One of 10 crystals that contain hafnium is to be found whose mean nearest-neighbour distance is 2.54 Å, to within 0.02 Å. PET-MAD-S 1.6 calculations in UPET 0.3.1 treat one candidate at a time. Already known for every candidate is its mean atomic mass:

| candidate | mean atomic mass (u) |
|---|---|
| Zr3Hf3C2N4 (Amm2) | 74.1 |
| Ba2HfO4 (I4/mmm) | 73.9 |
| HfSiGe2O8 (Immm) | 40.0 |
| Zr3HfO8 (C222) | 48.3 |
| Hf3Mo3CN5 (P2/m) | 75.4 |
| Hf2Ta (P3m1) | 179.3 |
| Hf3NbO8 (P-4m2) | 63.0 |
| ZrHfC2 (R-3m) | 73.4 |
| HfFeGe (P-62m) | 102.3 |
| ZrHf4CN4 (R3m) | 87.3 |

For crystals that contain hafnium, a higher mean atomic mass has mostly gone with a larger mean nearest-neighbour distance in earlier results, and the choice follows this.

The search starts with Zr3HfO8, which gives 2.07 Å.

The result is below the target. A higher mean atomic mass is needed, so HfFeGe (102.3 u) comes next and gives 2.53 Å.

This matches the target of 2.54 Å, so this crystal is the one sought. The search ends after two runs.